## Search among crystals that contain cadmium for a target mean nearest-neighbour distance

From 12 crystals that contain cadmium, a crystal with a mean nearest-neighbour distance of 2.80 Å, within 0.03 Å, is to be found. Candidates are calculated singly with PBEsol in VASP.

The mean atomic mass, already known for each candidate, is listed below.

<table>
<tr><th>candidate</th><th>structure</th><th>mean atomic mass (u)</th></tr>
<tr><td>BaMgCd2O4</td><td>P4/mmm</td><td>56.3</td></tr>
<tr><td>CdPbO3</td><td>R-3</td><td>73.5</td></tr>
<tr><td>MgCdAsCl</td><td>P-6m2</td><td>61.8</td></tr>
<tr><td>Mg5CdO6</td><td>C2/m</td><td>27.5</td></tr>
<tr><td>CdCu2GeO4</td><td>I4mm</td><td>47.0</td></tr>
<tr><td>Li2Cd2PN</td><td>R3m</td><td>47.3</td></tr>
<tr><td>MgCd2Te3</td><td>P3m1</td><td>105.3</td></tr>
<tr><td>MgCdHg2SeS3</td><td>Pm</td><td>89.1</td></tr>
<tr><td>Mg2CdO3</td><td>I4/mmm</td><td>34.8</td></tr>
<tr><td>Cd3Pt3Sn2</td><td>Pm</td><td>145.0</td></tr>
<tr><td>MgCd5S6</td><td>P3m1</td><td>64.9</td></tr>
<tr><td>K2CdPbCl6</td><td>P4/mmm</td><td>61.1</td></tr>
</table>

In choosing among the candidates, use is made of the observation that, for crystals that contain cadmium, a higher mean atomic mass mostly goes with a larger mean nearest-neighbour distance. Li2Cd2PN is calculated first, giving 2.33 Å. The result is too low. MgCd2Te3, whose mean atomic mass is higher at 105.3 u, follows and gives 2.80 Å. With two runs made in total, this crystal is identified as the one sought.